# Search over pressure for the density of GeSnO4 (Cmmm)

For GeSnO4 (Cmmm), the pressure giving a density of 6.70 g/cm³, within 0.01 g/cm³, was sought. The runs used PBEsol in VASP 6.6.1. Runs were available for 0, 2.5, 5 and 7.5 GPa, and only for these.

Starting at 0 GPa, the calculation returned 6.55 g/cm³. The result up to this point was too low, and pressure raises the density. The search accordingly moved to 2.5 GPa, where the value was 6.62 g/cm³. From the last two runs, a linear estimate placed the target near 5.4 GPa. Since 5 GPa was the closest available setting, it was used, giving 6.70 g/cm³. Since this met the target within the tolerance, the search was complete after three runs.